### Biaxial strain in the (010) plane required for a target minimum direct gap in GaAlN2 (Cm)

To find at which biaxial strain in the (010) plane the minimum direct gap of GaAlN2 (Cm) comes to 4.035 eV, within 0.020 eV, we ran calculations with HSE06@PBE in GPAW 26.7.0. The calculations were performed on crystal structures previously relaxed with PBE. Calculations can be run only at the following settings: -2, -1, 0, +1 and +2 %.

We start at -1 %, which gives 4.124 eV. This is too high, and one run alone does not show which way to go, so a second run is made at 0 %. It gives 4.037 eV. This is within the tolerance, so the search ends here after two runs.